### The volume per atom of CaCN2 (R-3m) as a function of pressure, and where it hits the target

We look for the pressure that brings the volume per atom of CaCN2 (R-3m) to 14.089 Å³, within 0.080 Å³, calculating each setting with PBEsol in Quantum ESPRESSO 7.5. Only the settings 0, 2, 4, 6 and 8 GPa are available, so the search is limited to these values.

Run one is at 0 GPa. It gives 14.235 Å³.

The value so far is too high. Since pressure lowers the volume per atom, we move to 4 GPa, which gives 13.520 Å³.

The results at 0 GPa and 4 GPa enclose the target. Next comes 2 GPa, between them, which gives 13.854 Å³.

The search stops here. The results for 0 GPa and 2 GPa, adjacent settings, enclose the target of 14.089 Å³, but neither is close enough. We record 0 GPa, with 14.235 Å³, as the closest, and estimate by linear interpolation that the target would be reached at about 0.8 GPa.